The target is a mean nearest-neighbour distance of 2.576 Å for Nb2W2TeSe7 (Pm), within 0.001 Å. The corresponding biaxial strain in the (001) plane is located by a sequence of r2SCAN+D3(BJ) calculations in VASP. The available runs are restricted to -3, -1.5, 0, +1.5 and +3 %, and no intermediate settings can be computed.

A first calculation at 0 % gives 2.559 Å. The current value is too low. It is known that stretching a crystal usually moves its atoms apart. The search therefore moves to +3 %, which yields 2.576 Å. With this result inside the tolerance, the search ends.